The question is which share of Al replaced by In gives Al6SbAs3P2 (Cm) a formation energy of -0.472 eV/atom, to within 0.020 eV/atom. I answered it with r2SCAN calculations in VASP 6.6.1. Runs are only available at 0, 16.7, 66.7, 83.3 and 100 %.

A first run at 100 % gives -0.336 eV/atom.

The value from the first run, at the edge of the available settings, is too high. That leaves one direction only, and 83.3 % gives -0.380 eV/atom.

The last two runs, joined by a straight line, put the target near 48 %. The closest available, 66.7 %, gives -0.419 eV/atom.

Right direction, but not far enough, so next is 16.7 %: -0.538 eV/atom.

16.7 % and 66.7 % sit next to each other and their results straddle -0.472 eV/atom, but both fall outside the tolerance. The nearer one is 66.7 %, at -0.419 eV/atom. A linear estimate between them gives roughly 44 %.